### Progress on finding a wanted density among crystals of space group P2_1/c that contain sulfur

We calculate the density of 9 crystals of space group P2_1/c that contain sulfur one by one with r2SCAN in the unnamed plane-wave code until one reaches 6.6 g/cm³ within 0.1 g/cm³.

We already know the mean atomic mass of all candidates, as the following table shows.

```
candidate  mean atomic mass (u)
SrSnS2                       68
HfS2                         81
BaSnS2                       80
NbVS4                        45
FeAsS                        54
TaInSe2S2                    86
Li2SO4                       16
ZrS2                         52
Ag2SO3                       49
```

Earlier results for crystals of space group P2_1/c that contain sulfur show that those with a higher mean atomic mass mostly have a higher density, and this guides the choice.

First we calculate Ag2SO3 and obtain 5.6 g/cm³. The last value lies below the target, so the next candidate needs a higher mean atomic mass. We choose SrSnS2 (68 u), which gives 4.2 g/cm³. For SrSnS2, the value moves the wrong way despite its mean atomic mass. So mean atomic mass is not the only factor, and the search continues. To bring the value up, we take TaInSe2S2, a crystal with a higher mean atomic mass of 86 u. The result is 6.6 g/cm³. This crystal meets the criterion, and the search closes.